Calculations with PBE in GPAW 26.7.0 are used to find out at which pressure the lattice parameter a of Ta3AlCo8 (R3m) equals 4.6895 Å, to within 0.0060 Å. Only the settings 0, 5, 10 and 15 GPa can be computed.

Starting at 10 GPa, the calculation returns 4.6724 Å. Because pressure usually shortens the lattice parameters, and the value so far is too low, the workflow moves to 0 GPa. This run gives 4.7339 Å. From the last two runs, a linear estimate puts the target at about 7.2 GPa. The run is made at 5 GPa, the nearest available setting, and gives 4.7016 Å. The target of 4.6895 Å lies between the results for 5 GPa and 10 GPa, which are neighbouring settings, but neither result is within the tolerance. The closest is 5 GPa, with 4.7016 Å. A straight line between the two results reaches the target at about 7.1 GPa.

Each run mentioned above is summarised in the table that follows, in the order it was made.

| pressure (GPa) | a (Å) |
|---|---|
| 10 | 4.6724 |
| 0 | 4.7339 |
| 5 | 4.7016 |